The search covers 10 crystals that contain antimony, with the aim of finding an elastic constant C12 of 28.19 GPa (tolerance 3.00 GPa). Candidates were calculated one after another with r2SCAN+rVV10 in VASP 6.6.1. For each candidate, the volume per atom is available from earlier calculations and is given in the following table.

<table>
<tr><th>candidate</th><th>structure</th><th>volume per atom (Å³)</th></tr>
<tr><td>YSb</td><td>rock salt</td><td>29.677</td></tr>
<tr><td>InAlSb2</td><td>P-4m2</td><td>31.887</td></tr>
<tr><td>AlGa2SbP2</td><td>P3m1</td><td>22.802</td></tr>
<tr><td>SnSb</td><td>rock salt</td><td>28.543</td></tr>
<tr><td>TaFeSb</td><td>half-Heusler</td><td>17.165</td></tr>
<tr><td>NbFeSb</td><td>half-Heusler</td><td>17.213</td></tr>
<tr><td>NiSb2O6</td><td>P-31m</td><td>11.250</td></tr>
<tr><td>GaIn3Sb4</td><td>P-43m</td><td>33.151</td></tr>
<tr><td>Al3SbAs2</td><td>I-4m2</td><td>24.805</td></tr>
<tr><td>AlSb</td><td>zinc blende</td><td>29.322</td></tr>
</table>

The choice of candidates relied on earlier results for crystals that contain antimony, in which the elastic constant C12 is mostly lower where the volume per atom is larger.

The first candidate is AlGa2SbP2, with an elastic constant C12 of 43.87 GPa. The value lies above the target. SnSb, whose volume per atom is larger at 28.543 Å³, was calculated next and gives 23.00 GPa. This is below the target, so a crystal with a smaller volume per atom was chosen next: Al3SbAs2, whose volume per atom is 24.805 Å³. It gives 28.69 GPa. With this result within the tolerance, the search is complete. It required three runs.